### Screening crystals that contain sulfur for a chosen formation energy

We search 9 crystals that contain sulfur for a formation energy of −0.240 eV/atom, within 0.010 eV/atom, calculating one candidate after another with PET-MAD-S 1.6+D3(BJ) in UPET 0.3.1. For each candidate, the volume per atom is already known from earlier calculations, as listed here.

\begin{tabular}{lrr}
\hline
candidate & structure & volume per atom (Å³) \\
\hline
AlPSe2S2 & P-4 & 25.8 \\
GaInSeS & P3m1 & 25.3 \\
Bi2Sb2Te5S & Pm & 32.3 \\
Zn2Hg2SeS3 & R3m & 23.1 \\
Ga4SeS3 & P3m1 & 22.1 \\
Si2Se3S & P1 & 27.3 \\
In2SeS & P-3m1 & 27.8 \\
InSbTe2S & R3m & 28.8 \\
In4TeSe2S & Cm & 30.1 \\
\hline
\end{tabular}

The choice follows a trend seen for crystals that contain sulfur. Earlier results show that a larger volume per atom mostly comes with a higher formation energy.

For AlPSe2S2, the first candidate, the formation energy is −0.623 eV/atom. Too low. We move to a larger volume per atom and take Bi2Sb2Te5S, with 32.3 Å³, which gives −0.233 eV/atom. The search stops with this crystal, since it is the one we were looking for.